Using UPET with PET-MAD-S 1.6, the elastic constant C13 is calculated for one candidate at a time, to find which of 9 crystals of space group P3m1 has a value of 66.0 GPa, within 2.0 GPa. The volume per atom of each candidate is already known from earlier calculations and is listed in the table below.

| candidate | volume per atom (Å³) |
|---|---|
| Zr2Ti2NbWN6 | 10.72 |
| ZrTaNb4N6 | 10.88 |
| Ga3SbAsP | 23.88 |
| Zn3Hg3Te5Se | 30.96 |
| Al4SbAs3 | 24.52 |
| Ga2In2SbAsP2 | 25.66 |
| Hf3TiAl2C2 | 15.76 |
| Cu2AgSb | 17.14 |
| In3SbAsP | 29.52 |

Among crystals of space group P3m1, the elastic constant C13 has mostly been found to decrease as the volume per atom becomes larger in earlier results, so this helped decide which candidate to try next. The search starts with Zn3Hg3Te5Se, which gives 28.9 GPa. Since the result is below the target, a crystal with a smaller volume per atom is chosen next. This is Al4SbAs3, whose volume per atom is 24.52 Å³, and it gives 30.6 GPa. The value is too low. The next choice is therefore Cu2AgSb, which has a smaller volume per atom of 17.14 Å³, and its result is 61.8 GPa. The last two results give a straight line. The target lies at a volume per atom of about 16.15 Å³. Of the candidates left, Hf3TiAl2C2 is closest (15.76 Å³). It gives 65.4 GPa. With this value inside the tolerance, this crystal is the one that was looked for.